The question is which of 13 crystals of space group P-3m1 that contain iron reaches an elastic constant C13 of 27.01 GPa, within 4.00 GPa. I compute the candidates one by one with MACE-MPA-0 in MACE. I list below the formation energy of each candidate, as known from earlier calculations.

| candidate | formation energy (eV/atom) |
|---|---|
| Fe3Co2Pd | 0.0255 |
| Fe3Co2Pt | -0.0552 |
| CrFeP2 | -0.4371 |
| Fe5CoTe6 | 0.0292 |
| Fe3Co2Ni | -0.0129 |
| Fe3Co6Si2Ge | -0.2865 |
| Fe3Ni6Si2Ge | -0.1977 |
| MnFeTe2 | -0.0215 |
| MnFe2 | 0.0527 |
| FeNi4Pd | 0.0538 |
| MnFe5 | 0.0854 |
| FeCoPd | 0.0889 |
| MnFe2Ni9 | -0.1032 |

Earlier results for crystals of space group P-3m1 that contain iron show that those with a higher formation energy mostly have a lower elastic constant C13. I used this to choose among the candidates.

Starting with MnFe5, I obtain an elastic constant C13 of -26.57 GPa. That is too low, so I take a crystal with a lower formation energy next: Fe3Co2Pt, with -0.0552 eV/atom. It gives 124.91 GPa. From a straight line through the last two points, the target should lie at a formation energy of about 0.0357 eV/atom. Among the remaining crystals, Fe5CoTe6 at 0.0292 eV/atom is closest. It gives 32.84 GPa. The result is too high. I move to a higher formation energy and try MnFe2 (0.0527 eV/atom), which gives 25.53 GPa. So this crystal is the one I was looking for, found after four runs.